**Formation energy across a set of crystals that contain hafnium**

Among 15 crystals that contain hafnium, a crystal with a formation energy within 0.10 eV/atom of -3.12 eV/atom is sought. Each candidate is calculated in turn with PBE, using VASP. The table below gives the known mean atomic mass of every candidate.

| candidate | structure | mean atomic mass (u) |
|---|---|---|
| Hf3PtS8 | R-3m | 82 |
| HfTi2WSi4 | Pm | 71 |
| Zr2HfN2 | P2/m | 78 |
| HfTa2Nb2N5 | R3m | 80 |
| HfSi2GeSe8 | P3m1 | 78 |
| HfSnPbC | P3m1 | 129 |
| Hf2TiO6 | P-3m1 | 56 |
| Hf3Co5B2 | P4/mbm | 85 |
| HfTiO4 | I4_1/amd | 48 |
| SrCaHf2O6 | I-42m | 58 |
| HfFe2Si2 | Pbcm | 69 |
| YHf2Nb | Pmm2 | 135 |
| HfCo2WO8 | Amm2 | 51 |
| Ba4HfO6 | R-3c | 75 |
| Zr2HfGeSe8 | P-42m | 89 |

For crystals that contain hafnium, earlier results indicate that the formation energy is mostly higher where the mean atomic mass is higher. The choice of candidates follows this. We start with YHf2Nb, which gives 0.21 eV/atom. Being above the target, this calls for a lower mean atomic mass. HfTi2WSi4, at 71 u, gives -0.56 eV/atom. The value is too high, so we turn to HfTiO4, whose mean atomic mass is lower at 48 u. Its result is -3.10 eV/atom. With a result inside the tolerance, this is the crystal sought, found after three runs.